# A search of crystals that contain hafnium for a given density of states near the Fermi level

Exercise: which of 10 crystals that contain hafnium has a density of states near the Fermi level of 0.48 states/eV per atom, within 0.01 states/eV per atom? The density of states near the Fermi level is calculated one candidate at a time with PBEsol in Quantum ESPRESSO. Structural relaxation was carried out separately, with LDA, prior to these calculations.

Each candidate's mean atomic mass, known in advance, is given below.

\begin{tabular}{lrr}
\hline
candidate & structure & mean atomic mass (u) \\
\hline
HfVW2N2 & P4mm & 104 \\
HfTi2N2O & I4mm & 53 \\
HfN & rock salt & 96 \\
HfCrW2N2 & P4mm & 104 \\
Zr2Hf2C3N & R3m & 74 \\
Hf5Nb3 & Pm & 146 \\
Hf2Mo2C3N & R3m & 75 \\
Hf2Cu & I4/mmm & 140 \\
HfTa3Si4 & Pmm2 & 104 \\
HfSi & Pnma & 103 \\
\hline
\end{tabular}

The choice is guided by a trend seen in earlier results for crystals that contain hafnium: a higher mean atomic mass mostly comes with a higher density of states near the Fermi level. For Hf2Mo2C3N, the first candidate, the calculation gives 0.33 states/eV per atom. The result is below target, so a higher mean atomic mass is called for. HfN has 96 u and comes out at 0.29 states/eV per atom. The rule of thumb fails for HfN: its result is further from the target. The mean atomic mass does not account for everything, so the search goes on. With the result too low, the search moved to a higher mean atomic mass: HfVW2N2 (104 u), which gave 0.41 states/eV per atom. The result falls short of the target. We therefore choose Hf2Cu, whose mean atomic mass is higher (140 u), and obtain 0.48 states/eV per atom. This is the required crystal. The search took four runs.